I want the share of Ga replaced by Al that brings the band gap of LuGa3O6 (Cm) to 3.242 eV, within 0.090 eV, and I find it through PBE calculations in VASP 6.6.1. Runs are possible at 0, 33.3, 66.7 and 100 %, and at no settings outside this list.

At 33.3 %, the first calculation yields 2.822 eV.

Since the result is too low and one point does not show the direction, I add a run at 0 %. It yields 2.249 eV.

The straight line through the last two results crosses the target at about 58 %. At the nearest setting, 66.7 %, I get 3.237 eV.

With that, the target is met and no further runs are needed.